**Going through crystals that contain gallium for one with the wanted mean nearest-neighbour distance**

Task: among 10 crystals that contain gallium, find one with a mean nearest-neighbour distance of 2.620 Å to within 0.030 Å. Candidates are calculated one after another with PBE in VASP. The candidates with their known mean atomic mass:

```
candidate     structure  mean atomic mass (u)
Ga2In4Sb3As3         Cm                 99.06
Ga5SbAs4            R3m                 77.01
AlGa3SbAsP2         R3m                 61.85
GaIn2Sb2P          Imm2                 95.64
NaGaO2           Pna2_1                 31.18
Sc2AlGaS6            R3                 37.90
Y2Sc2GaN5           R3m                 40.75
GaIn2BN4             Pm                 45.78
Ga2In3Sb3As2        R3m                 99.90
AlGa3In2AsP5         P1                 57.97
```

Earlier results for crystals that contain gallium show that those with a higher mean atomic mass mostly have a larger mean nearest-neighbour distance, which helps pick the next candidate. Starting with Sc2AlGaS6: 2.418 Å. That falls short. Trying a higher mean atomic mass with AlGa3SbAsP2 (61.85 u) gives 2.439 Å. Too low, so we chose Ga5SbAs4, with a higher mean atomic mass of 77.01 u. It gives 2.504 Å. Below target. Next is GaIn2Sb2P, with a higher mean atomic mass (95.64 u). Result: 2.600 Å. That settles it: this is the crystal we were looking for.